# The biaxial strain in its plane at which In4TeS3 (single layer) attains a given film height

Which biaxial strain in its plane brings the film height of In4TeS3 (single layer) to 3.37 Å, within 0.01 Å, was established by successive MACE-MPA-0 calculations with MACE. Only the settings 0, +1, +2 and +3 % can be examined, as the runs are restricted to these values.

At +2 %, the initial run yields 3.41 Å. The result lies above the target. To find out which way to go, a further run at +3 % was performed, which gives 3.37 Å. That result falls within the tolerance, which brought the search to an end.